### Screening crystals of space group P4/mmm for a specified volume per atom

The aim is to identify, among 10 crystals of space group P4/mmm, a crystal whose volume per atom is 14.72 Å³ to within 0.80 Å³. Candidates are calculated one after another with LDA using VASP 6.6.1. Listed below is the mean atomic mass of each candidate, which is known beforehand.

```
candidate  mean atomic mass (u)
ZrCrN2                       43
In4CoPd                     104
TiVPb2O6                     61
LaY                         114
HfTi2Fe                      83
ZrZn6W                       83
Ba6SnPbO2                   118
Mg4As2Se                     47
SrNbSO2                      49
LaAl2BiO6                    50
```

Among crystals of space group P4/mmm, a higher mean atomic mass has mostly gone with a larger volume per atom in earlier results, and the search uses this as a guide. ZrCrN2 is taken first. Its volume per atom comes out as 10.29 Å³. Too low, so the search moves to a higher mean atomic mass. TiVPb2O6, with 61 u, gives 11.44 Å³. A linear estimate from the last two results places the target near a mean atomic mass of 112 u. The closest remaining candidate is LaY, at 114 u, which yields 31.15 Å³. As the result exceeds the target, the next candidate should have a lower mean atomic mass. HfTi2Fe, with 83 u, yields 14.99 Å³. The search therefore ends with this crystal, having required four runs in total.